At what pressure does the lattice parameter c of Ge2BiSb3Te8 (Cm) come to 7.363 Å, within 0.010 Å? This is settled by calculations with MACE using MACE-MPA-0. Only the settings 0, 1, 2, 3 and 4 GPa are accessible to the calculations, which restricts the comparison to these points.

A calculation at 0 GPa provides the starting value of 7.482 Å.
The result so far was too high, and since pressure usually shortens the lattice parameters, the next run used 2 GPa, which gave 7.366 Å.
This value is within the tolerance of the target, so no further runs were needed, and the search was complete after two runs.